Calculations with CP2K 2026.2, using rev-vdW-DF2, are performed candidate by candidate in order to find which of 9 crystals that contain chlorine has an elastic constant C44 of 15.06 GPa, within 0.40 GPa. Previous calculations provide the volume per atom for all of the candidates. These values are given below.

<table>
<tr><th>candidate</th><th>volume per atom (Å³)</th></tr>
<tr><td>K2CuAsCl6 (Fm-3m)</td><td>24.80</td></tr>
<tr><td>K3BaSe2Cl (P4/mmm)</td><td>39.60</td></tr>
<tr><td>CuCl (zinc blende)</td><td>19.61</td></tr>
<tr><td>LiCl (zinc blende)</td><td>20.59</td></tr>
<tr><td>HgCl (I4/mmm)</td><td>27.93</td></tr>
<tr><td>ScNbN2Cl2 (P-6m2)</td><td>16.89</td></tr>
<tr><td>CdCl2 (R-3m)</td><td>25.45</td></tr>
<tr><td>K2CuPCl6 (Fm-3m)</td><td>23.62</td></tr>
<tr><td>AgCl (zinc blende)</td><td>27.00</td></tr>
</table>

In earlier results for crystals that contain chlorine, the volumes per atom and elastic constants C44 have mostly moved in opposite directions, a larger volume per atom usually meaning a lower elastic constant C44. The selection follows this pattern. The first candidate is K2CuPCl6, whose elastic constant C44 comes out at 17.18 GPa. Being too high, the result points towards a larger volume per atom. The choice falls on AgCl (27.00 Å³), which gives 0.99 GPa. Joining the last two results by a straight line suggests a volume per atom near 24.06 Å³. Among those left, K2CuAsCl6 (24.80 Å³) is the nearest and gives 14.83 GPa. This crystal therefore meets the requirement, and the search is complete.